### Search among crystals of three elements for a given formation energy

Target: a formation energy of -2.8676 eV/atom, within 0.1000 eV/atom, among 9 crystals of three elements. Each candidate is calculated separately with PBEsol in VASP. The mean nearest-neighbour distance of each candidate, known from earlier calculations, is listed below.

| candidate | structure | mean nearest-neighbour distance (Å) |
|---|---|---|
| TiGaNi | P-62m | 2.4736 |
| Ta6SnSb | Pm-3 | 2.6951 |
| Sr2CdPt2 | Immm | 2.8921 |
| GaAlSb2 | P-4m2 | 2.6562 |
| NaAlGa | P4/nmm | 2.8038 |
| Li4SnO4 | I4/m | 1.9521 |
| Y2AgO4 | I4/mmm | 2.1552 |
| NbAlO4 | P-42_1m | 1.8834 |
| LuTeF | R-3m | 2.6425 |

In earlier results for crystals of three elements, mean nearest-neighbour distance and formation energy mostly rise together, with a larger mean nearest-neighbour distance corresponding to a higher formation energy. Candidates are chosen accordingly.

1. Starting with Y2AgO4 gives -2.5823 eV/atom.
2. Too high. Moving to a smaller mean nearest-neighbour distance, Li4SnO4 (1.9521 Å) is calculated next and gives -1.7875 eV/atom.
3. With Li4SnO4 the result moved away from the target. The dependence on mean nearest-neighbour distance is only approximate, and further candidates are tried. Since the result exceeds the target, the search turns to NbAlO4, whose mean nearest-neighbour distance is smaller, at 1.8834 Å. Its result is -2.8102 eV/atom.

This meets the target within the tolerance, and the search among the crystals ends here.